We sought, among 12 crystals of two elements, a crystal with a transverse speed of sound of 1.18 km/s to within 0.10 km/s. Candidates were calculated one after another with MACE-MPA-0 using MACE. As a starting point, the table below lists the mean nearest-neighbour distance of each candidate as obtained in earlier calculations.

```
candidate           mean nearest-neighbour distance (Å)
Ni2Cu3 (C2/m)                                    2.5014
Cu3Sn (P6_3/mmc)                                 2.6378
ThPt (Cmcm)                                      2.9862
Co5Ru3 (P3m1)                                    2.5029
Mg2Co (P6_222)                                   2.6397
Co3Cu (Cmmm)                                     2.4890
MgS (rock salt)                                  2.6074
FePd4 (R-3m)                                     2.6830
Sc2N (I4_1/amd)                                  2.2273
Si2Ge (I-4m2)                                    2.3918
TiP (rock salt)                                  2.4644
KSb2 (cubic Laves)                               3.4352
```

Earlier results establish a tendency within crystals of two elements: those with a larger mean nearest-neighbour distance mostly have a lower transverse speed of sound. The candidates were chosen with this in mind.

The search started with FePd4, whose transverse speed of sound comes out as 2.27 km/s. Since the result is too high, ThPt, whose mean nearest-neighbour distance is larger at 2.9862 Å, was calculated next, giving 1.22 km/s. With the tolerance met, this crystal is identified as the one sought.